### A target substitution energy among barium-doped crystals

This search runs through 8 barium-doped crystals one by one. It stops at a substitution energy of 0.82 eV, within 0.10 eV. All calculations use r2SCAN in VASP 6.6.1.

Each candidate has a change in volume per atom from earlier calculations. These are listed below.

```
candidate  crystal structure                      defect  change in volume (%)
CsAgF3                I4/mcm  Ba-doped, cell of 30 atoms                 -0.44
SrAg2Si2              I4/mmm  Ba-doped, cell of 25 atoms                  1.54
SrAl4                 I4/mmm  Ba-doped, cell of 25 atoms                  1.25
KLaSiS4               P2_1/m  Ba-doped, cell of 28 atoms                  1.21
LaPd2Ge2              I4/mmm  Ba-doped, cell of 25 atoms                  1.75
YBiO4               I4_1/amd  Ba-doped, cell of 24 atoms                  5.97
CsCd4As3              P4/mmm  Ba-doped, cell of 32 atoms                 -2.73
Rb                       bcc  Ba-doped, cell of 32 atoms                 -1.10
```

Among barium-doped crystals, a larger change in volume per atom mostly goes with a higher substitution energy. Earlier results show this. The choice of candidate follows it.

Candidate one is Ba-doped YBiO4. Result: 5.64 eV.

The value lies above the target. A candidate with a smaller change in volume per atom is needed. Ba-doped SrAg2Si2, at 1.54 %, gives 0.28 eV.

Fitting a straight line to the last two points gives a change in volume per atom of about 1.99 %. Ba-doped LaPd2Ge2, at 1.75 %, is the nearest match left. It yields 1.34 eV.

The search ends without a match. Based on the results so far and the rule that guided the search, the wanted crystal should have a change in volume per atom between 1.54 % and 1.75 %. No untried candidate falls in that range. The closest result was that of Ba-doped LaPd2Ge2, at 1.34 eV.